## Screening crystals of space group Cm that contain sulfur by transverse speed of sound

The task is to find, among 9 crystals of space group Cm that contain sulfur, a crystal whose transverse speed of sound is 1.90 km/s to within 0.03 km/s. I run PET-OMat-S calculations in UPET for one candidate after another.

For each candidate, the volume per atom is known from earlier calculations and is given here.

| candidate | volume per atom (Å³) |
|---|---|
| Zn3Al3As2PS3 | 21.45 |
| Cd5PbS6 | 27.66 |
| Hg5SeS4 | 27.72 |
| Zn2Cd9HgS12 | 25.16 |
| Pb4Se5S3 | 28.89 |
| Zn2Cd6Se5S3 | 26.89 |
| Ag2HgSnSe2S2 | 27.16 |
| Zn7Hg2Te6S3 | 27.81 |
| Ti4TeSe2S5 | 21.65 |

I choose the next candidate using a trend from earlier results: in crystals of space group Cm that contain sulfur, a larger volume per atom mostly comes with a lower transverse speed of sound.

I start with Hg5SeS4, whose transverse speed of sound comes out as 1.51 km/s. The result lies below the target. Next I take Zn2Cd9HgS12, with a smaller volume per atom of 25.16 Å³, and obtain 1.99 km/s. To bring the value down, I go to a crystal with a larger volume per atom: Zn2Cd6Se5S3 (26.89 Å³). It gives 1.89 km/s. With this crystal I have found the one with 1.90 km/s, after three runs in all.